Finding the pressure that gives SrHfBi2Sb4 (P4/mmm) a target change in volume per atom

To find the pressure that brings the change in volume per atom of SrHfBi2Sb4 (P4/mmm) to -5.71 % (within 0.20 %), I ran a series of MACE-MPA-0 calculations with MACE. For this one, runs can be done at 1, 2, 3 and 4 GPa and nowhere in between.

At 1 GPa the result is -1.70 %.

Too high on the first try, and that try was already at one end of the range. So the remaining candidates all lie on one side, and the next run uses 3 GPa, giving -4.58 %.

Fitting a straight line to the last two runs suggests 3.8 GPa. The closest setting on offer is 4 GPa, and the result is -5.84 %.

That meets the target within the tolerance, and the search ends here.

For reference, here are all the runs described above, in the order they were made:

| pressure (GPa) | change in volume (%) |
|---|---|
| 1 | -1.70 |
| 3 | -4.58 |
| 4 | -5.84 |